Finding the biaxial strain in the (111) plane at which Ni3Ge (Cu3Au type) reaches a target volume per atom

At what biaxial strain in the (111) plane is the volume per atom of Ni3Ge (Cu3Au type) 10.50 Å³, to within 0.04 Å³? We find out with HSE06 calculations in the unnamed plane-wave code. Runs are possible only at -4.5, -3, -1.5 and 0 %.

Starting at 0 %, the calculation returns 10.99 Å³. Because stretching a crystal usually gives it more volume, a value that is too high calls for a step toward -1.5 %. That run yields 10.78 Å³. The last two runs, joined by a straight line, point to about -3.5 %. The next run, at -3 %, the nearest available setting, gives 10.59 Å³. The result moves closer but still misses the target. A run further on, at -4.5 %, gives 10.39 Å³. The target, 10.50 Å³, falls between two neighbouring settings, -4.5 % and -3 %. Neither result lies within the tolerance, so no setting fits. -3 % comes nearest with 10.59 Å³. By linear interpolation, the target corresponds to about -3.7 %.